Which of 11 films that contain sodium has a surface energy of 0.28 J/m², within 0.02 J/m²? We calculate the surface energy with PBE in VASP, one candidate after another.

Previous calculations already determine the mean nearest-neighbour distance for every candidate, which the table summarises.

| candidate | crystal structure | film | mean nearest-neighbour distance (Å) |
|---|---|---|---|
| Na3P(0001) | P6_3/mmc | 17.5 Å | 2.898 |
| Na3PSe4(100) | P-42_1c | 11.1 Å | 2.515 |
| Na2LiF3(10-10) | P-3m1 | 11.0 Å | 2.051 |
| NaTmO2(001) | I4_1/amd | 10.3 Å | 2.244 |
| Na2S(110) | antifluorite | 13.9 Å | 2.794 |
| Na2HgO2(100) | I4/mmm | 3.5 Å | 2.069 |
| Na2PtO2(010) | Immm | 4.6 Å | 2.140 |
| NaCaLaI6(11-20) | P312 | 4.0 Å | 3.027 |
| NaNO2(010) | Imm2 | 11.0 Å | 1.556 |
| NaAlO2(010) | Pna2_1 | 3.5 Å | 1.839 |
| NaGdO2(001) | I4_1/amd | 8.0 Å | 2.294 |

The choice follows a trend from earlier results for films that contain sodium: where the mean nearest-neighbour distance is larger, the surface energy is mostly lower.

Our first calculation, for Na2PtO2(010), gives a surface energy of 0.62 J/m². We continue with Na2S(110), whose mean nearest-neighbour distance is larger at 2.794 Å, because the last result is too high. This yields 0.39 J/m². Since the result is too high, the next candidate has a larger mean nearest-neighbour distance. We choose Na3P(0001) (2.898 Å) and obtain 0.32 J/m². A linear estimate from the last two results places the target near a mean nearest-neighbour distance of 2.957 Å. The nearest remaining candidate is NaCaLaI6(11-20) (3.027 Å), which yields 0.16 J/m². None of the untried candidates has a mean nearest-neighbour distance between 2.898 Å and 3.027 Å, the range in which the results so far and the search rule place the wanted crystal. The search therefore ends after four runs without finding it. The closest value belongs to Na3P(0001), at 0.32 J/m².